Screening crystals of space group R-3m for a target density

This search covers 11 crystals of space group R-3m, and the aim is a density of 7.43 g/cm³ within 0.30 g/cm³. Candidates are calculated one by one with PBEsol in GPAW 26.7.0.

For every candidate, the known mean atomic mass is given in the following table.

```
candidate,mean atomic mass (u)
RuMo,98.5
RbBiSe2,113.1
Sn2TeS,99.3
Cs4Ni3HgF12,56.8
Pb2TeS,143.5
Ge2TeS,76.2
GaP,50.3
Na4VSiF12,22.2
GaB12C2,14.9
InAg,111.3
Ru6GeAs,94.2
```

The choice draws on earlier results for crystals of space group R-3m: those with a higher mean atomic mass mostly show a higher density. First in line is RuMo, whose density is 11.40 g/cm³. Since the result is above the target, the next candidate has a lower mean atomic mass. The choice is GaP (50.3 u), which gives 4.05 g/cm³. Linear estimation from the last two results suggests a mean atomic mass of about 72.5 u. With 76.2 u, Ge2TeS is the nearest candidate left. It yields 5.73 g/cm³. This is too low, so a crystal with a higher mean atomic mass is next: Ru6GeAs, with 94.2 u. It gives 11.33 g/cm³. Based on the results so far and the selection rule, the crystal sought should have a mean atomic mass between 76.2 u and 94.2 u. None of the candidates not yet tried lies there, so the search closes after four runs without a match. The closest computed value belonged to Ge2TeS: 5.73 g/cm³.